# Search over pressure for a target mean nearest-neighbour distance of ReWO6 (P4/mmm)

Runs with PET-OMat-S in UPET were carried out on ReWO6 (P4/mmm) to find the pressure that gives a mean nearest-neighbour distance of 1.9067 Å, within 0.0010 Å. Only the settings 0, 4, 8 and 12 GPa are available for the runs.

A first run was made at 4 GPa, giving 1.8954 Å. With the value so far being too low, the search is moved towards 0 GPa, because pressure usually brings the atoms closer together. This run gives 1.9061 Å. The tolerance is met, so the search is ended here.